Adjusting the pressure to obtain a chosen melting point for ScRu (CsCl type)

The question addressed by these PBEsol calculations in VASP is at which pressure the melting point of ScRu (CsCl type) equals 2115.61 K, within a tolerance of 20.00 K. Melting points come from a machine-learned potential, with a correction to PBEsol. Runs can be performed at 0, 2, 4, 6 and 8 GPa, and at no settings in between.

We start at 0 GPa, where the calculation yields 1866.58 K. The opening run sat at one end of the available settings, and the value it produced was too low. The remaining candidates all lie on one side, so 4 GPa comes next. Its result is 2058.09 K. According to a straight line through the previous two runs, the target lies at about 5.2 GPa. At 6 GPa, the setting closest to this, the calculation gives 2176.38 K. Both neighbouring settings, 4 GPa and 6 GPa, miss the tolerance, although the target of 2115.61 K lies between their results. The search therefore reports 4 GPa as the closest, with 2058.09 K. Interpolating linearly between the two results gives an estimate of about 5.0 GPa.